The question: which of 14 crystals of four elements has a minimum direct gap of 2.9 eV, within 0.1 eV? The minimum direct gap is calculated with HSE06@PBE in GPAW, for one candidate at a time. Before these calculations, each crystal structure had been relaxed with PBEsol.

The known values of mean atomic mass for the candidates are as follows.

```
candidate   structure  mean atomic mass (u)
Mg3TeSeS         Imm2                 51.92
Zn2CdSe2S       I-4m2                 72.20
CsLiPb2Br6     P4/mmm                103.37
Y6AlGaN8         P3m1                 46.39
SrZnAsI          Pmm2                 88.71
Zn5CdTe5Se       P3m1                 96.36
Ba3ZrHf2O9     P4/mmm                 66.95
Na2TaNbO6        P4/m                 41.58
MgZn2SeS2       I-4m2                 49.69
Li2ZnGeO4        C2/m                 26.99
Y2GaInO6           R3                 45.83
Ta2ZnCdO7        Imma                 59.24
LiZnAlF6         P312                 23.70
K4TaAlCl12       R-3m                 43.87
```

For crystals of four elements, earlier results link mean atomic mass and minimum direct gap. Where the mean atomic mass is higher, the minimum direct gap is mostly smaller. That steers the search.

The first candidate is Zn5CdTe5Se. Its minimum direct gap comes out at 1.2 eV. Too low. The next candidate should have a lower mean atomic mass. We take Zn2CdSe2S (72.20 u), which gives 2.1 eV. Drawing a straight line through the last two results suggests a mean atomic mass of about 50.72 u. Next is MgZn2SeS2, which comes nearest with 49.69 u. It returns 3.1 eV. The last two results, joined by a straight line, point to a mean atomic mass of roughly 54.19 u. Next: Mg3TeSeS (51.92 u), result 2.9 eV. So this crystal is the one sought. We stop here.